## Tuning the volume per atom of SrAl2Si2 (P-3m1) by pressure

At what pressure does the volume per atom of SrAl2Si2 (P-3m1) reach 22.3 Å³, within 0.1 Å³? To be settled by LAK calculations in VASP. Only 0, 1.5, 3 and 6 GPa can be run, and nothing else is available.

Starting at 6 GPa gives 21.1 Å³.
3 GPa next, because the value is too low and pressure lowers the volume per atom. Result: 21.9 Å³.
From a linear estimate the target lies at about 1.5 GPa. The run at 1.5 GPa, as near as is available, gives 22.3 Å³.
This is close enough to 22.3 Å³, so the search ends here, after three runs.